This workflow looks for the shear strain between [1-100] and [11-20] that brings the minimum optical phonon frequency of Te (P3_221) to 68 cm⁻¹, allowing a deviation of 1 cm⁻¹, and answers the question with LDA calculations in SIESTA. Runs are possible only at the following settings: 0, +2.25, +4.5 and +6.75 %.

At +4.5 %, the starting point, the result is 72 cm⁻¹. As the result is too high and the direction of change is not yet known, the workflow tries +2.25 % next and obtains 75 cm⁻¹.

A linear estimate based on the last two runs gives about +7.5 %, and the run at the nearest available setting, +6.75 %, results in 66 cm⁻¹. Because the results for the neighbouring settings +4.5 % and +6.75 % bracket the target of 68 cm⁻¹ without either lying within the tolerance, no setting is selected. The nearer one is +6.75 %, which gives 66 cm⁻¹. A straight line through both results meets the target at approximately +6.0 %.